The task is to find which of 12 films with (10-10) faces has an ionisation energy of 6.844 eV, to within 0.090 eV. We work through the candidates one by one. The calculations use PBE+D3(BJ) in CP2K 2026.2. The structures used here come from an earlier relaxation with PBEsol.

For each candidate, the band gap is already known from earlier calculations. The table shows these values.

```
candidate,crystal structure,film,band gap (eV)
Ba3Cl5F(10-10),–,"14 Å, F at the surface",4.91
SiC(10-10),P6_3mc,"10.7 Å, H-capped",2.67
Al2GaInO6(10-10),P-3m1,8.2 Å,1.71
GaAs(10-10),wurtzite,6.9 Å,1.10
BaNaBi(10-10),P-62m,14.8 Å,0.37
Ba3ICl5(10-10),–,"14 Å, I at the surface",3.59
BaCl2(10-10),–,"14 Å, Cl at the surface",4.71
ZnTe(10-10),wurtzite,11.1 Å,1.71
AlN(10-10),wurtzite,8.1 Å,2.56
Ge3Sn(10-10),P-3m1,"7.2 Å, H-capped",0.65
CdPbS2(10-10),R-3m,4.6 Å,1.41
AlGa3In2N6(10-10),P31m,14.8 Å,1.27
```

Earlier results for films with (10-10) faces show a trend. Those with a larger band gap mostly have a higher ionisation energy. I used this to choose the next candidate. The search begins with Ge3Sn(10-10). Its ionisation energy is 4.503 eV. That value is too low. We move to a larger band gap and take Ba3ICl5(10-10), whose band gap is 3.59 eV. The result is 6.411 eV. From the last two results, a straight line suggests a band gap near 4.26 eV. We take BaCl2(10-10), whose band gap is 4.71 eV. The result is 6.915 eV. This result is within the tolerance, so the search is over. This is the crystal we wanted.